Calculations with PBEsol in the unnamed code are used to determine the share of Zn replaced by Cd at which the mean nearest-neighbour distance of ZnO (wurtzite) comes to 2.14 Å, within a tolerance of 0.02 Å. The settings available for the runs are limited to 0, 33.3, 66.7, 83.3 and 100 %.

At 33.3 %, the initial run gives a value of 2.00 Å. So far the value is below the target. To learn which way to go, we make a second run at 83.3 %, and it returns 2.09 Å. Since the value moved toward the target but fell short, we go on to 100 % and obtain 2.18 Å. The search ends without a suitable setting. The results for the neighbouring settings 83.3 % and 100 % lie on either side of the target of 2.14 Å, but neither falls within the tolerance. The closer of the two is 100 %, with 2.18 Å, and a straight line between the two results would reach the target at about 93 %.